Among 11 crystals of three elements, one is sought whose heat capacity at 300 K is 25.0 J/(K·mol of atoms) within 0.2 J/(K·mol of atoms). Calculations with PET-OMAD-S in UPET are run on one candidate after another. Earlier calculations give the mean nearest-neighbour distance for each candidate:

```
candidate,mean nearest-neighbour distance (Å)
Li8SeS3 (Pm-3m),2.47
MgZnSe2 (P3m1),2.47
Ga3AsP2 (Imm2),2.37
AlPt5P (P4/mmm),2.52
Be4Te3S (P-43m),2.27
TiGaN2 (P4/mmm),2.09
Zn2SeO (P-4m2),2.13
SrCd2Sb2 (P-3m1),2.96
TiCoSi (Pnma),2.37
B3SbAs2 (I-4m2),2.11
CdHgS2 (R3m),2.53
```

For crystals of three elements, the mean nearest-neighbour distance and the heat capacity at 300 K have mostly risen together in earlier results. So we pick candidates with that in mind. We start with TiGaN2 and get 19.5 J/(K·mol of atoms). That is too low, so next is a crystal with a larger mean nearest-neighbour distance. This is SrCd2Sb2, at 2.96 Å, and it gives 25.0 J/(K·mol of atoms). Found it after two runs. The search ends.